The task is to find the strain along [001] under uniaxial stress that brings the volume per atom of FeSe2 (Pnnm) to 15.597 Å³ within 0.020 Å³. I use LDA in GPAW for each run. I can only carry out calculations at -2, -1, 0, +1 and +2 % and at no other setting.

Starting at 0 %, I get 15.514 Å³.
With the value too low, I use the fact that stretching a crystal usually gives it more volume and pick +1 % next. This gives 15.594 Å³.
That is close enough to the target of 15.597 Å³, and I stop.